This memo reports a search among 14 crystals that contain scandium for one with an elastic constant C12 of 43.7 GPa, to within 4.0 GPa. Candidates are calculated one after another with MACE-MPA-0 using MACE. Known values of the formation energy, from earlier calculations, are as follows.

```
candidate     structure  formation energy (eV/atom)
Y2ScGaO6             R3                       -3.18
ScGaCu2O4         P-3m1                       -1.97
ScN         zinc blende                       -1.66
ScPb2AsO6         Fm-3m                       -1.91
YScGa2O6             R3                       -2.76
Sc3AlO6              R3                       -3.51
ScInC3N6            R3c                       -0.43
ScPtSn2          P4/mmm                       -0.57
YScIn2N4          I-4m2                       -0.75
ScNiBi     half-Heusler                       -0.63
ScInO2         P6_3/mmc                       -2.59
LuScIn2O6         P-3m1                       -2.65
LaScCO              R3m                       -1.67
CsScPBr             R3m                       -1.27
```

Earlier results for crystals that contain scandium show that those with a higher formation energy mostly have a lower elastic constant C12. This guides the choice of candidates.

1. Starting with LuScIn2O6 gives an elastic constant C12 of 149.4 GPa.
2. Next, ScPtSn2, picked for its higher formation energy of -0.57 eV/atom because the last value was too high. It returns 89.5 GPa.
3. The value is above target. A higher formation energy should help, so ScInC3N6 (formation energy -0.43 eV/atom) was run next and gives 43.6 GPa.

Target of 43.7 GPa met. This crystal is the one the search was after.